### Screening crystals of space group R3m for a target elastic constant C44

Here we search 13 crystals of space group R3m for an elastic constant C44 of 80 GPa, allowing 3 GPa either way. Every calculation is an LDA run in VASP, made for one candidate before moving on.

For each candidate the mean nearest-neighbour distance has been calculated before, and the values are listed in the table.

```
candidate   mean nearest-neighbour distance (Å)
Hf2AgIrSn2                               2.6753
ZnSiN2                                   1.7687
CdHgSeS                                  2.5451
AlGaSbAs                                 2.4875
AlBP2                                    2.0657
BaTiO3                                   2.0670
GeTe                                     2.8256
MgZnSe2                                  2.4477
AlBN2                                    1.6440
MgHgS2                                   2.4515
BiSb                                     2.9889
MgZnTe2                                  2.6437
AlBAs2                                   2.1660
```

Among crystals of space group R3m, a larger mean nearest-neighbour distance has mostly gone with a lower elastic constant C44 in earlier results, and this guides which candidate to try.

Starting with GeTe, the calculation gives 45 GPa.

Too low, so a smaller mean nearest-neighbour distance is wanted. We take MgHgS2 (2.4515 Å), which yields 14 GPa.

The result for MgHgS2 moved away from the target, against the rule of thumb, so the mean nearest-neighbour distance is not all that counts. The search goes on. To bring the value up, we move to AlBN2, whose mean nearest-neighbour distance of 1.6440 Å is smaller. Its result is 125 GPa.

Drawing a straight line through the two most recent results, we expect the target near a mean nearest-neighbour distance of 1.9714 Å. The closest remaining candidate is AlBP2, at 2.0657 Å, which yields 62 GPa.

Since the value is too low, we choose ZnSiN2, with a smaller mean nearest-neighbour distance of 1.7687 Å, and obtain 82 GPa.

So this is the crystal we were seeking, and no further candidates need be examined.